This section determines, by calculation with r2SCAN in VASP 6.6.1, the pressure that gives CuIrWMo (Pmm2) a lattice parameter a of 2.730 Å to within 0.003 Å. At settings other than 0, 5, 10 and 20 GPa, no runs could be done.

Starting at 5 GPa, one obtains 2.714 Å.

It is known that pressure usually shortens the lattice parameters. With the current value too low, the search therefore moves to 0 GPa, where the result is 2.729 Å.

This result is close enough to the target of 2.730 Å, so the search stops here, after two runs in total.